For LaCuO2 (R-3m), we look for the biaxial strain in the (10-10) plane that gives an in-plane stress of 1.690 GPa within 0.300 GPa. Each run is a calculation with r2SCAN in the unnamed code. The setup permits calculations at -1.6, -0.8, +0.8 and +1.6 %, and no other values can be chosen.

The first run, at -0.8 %, gives -1.578 GPa.

Because the current value is too low and more stretching needs more tensile stress, the setting is moved accordingly. The run at +0.8 % gives 1.508 GPa.

Since this is within the tolerance, the search is complete.